Finding the share of Ti replaced by Zr that gives TiOs (CsCl type) a chosen mean nearest-neighbour distance

Our question: at what share of Ti replaced by Zr does the mean nearest-neighbour distance of TiOs (CsCl type) reach 2.649 Å, within 0.005 Å? We answer it with PET-OMAD-S calculations in UPET. Runs are possible at 0, 33.3, 66.7 and 100 %, and at no other setting.

We start at 66.7 %. The result is 2.730 Å. The value is above the target. With a single point we cannot yet see the direction. We try 0 %. The result is 2.650 Å. That meets the tolerance. No further runs are needed.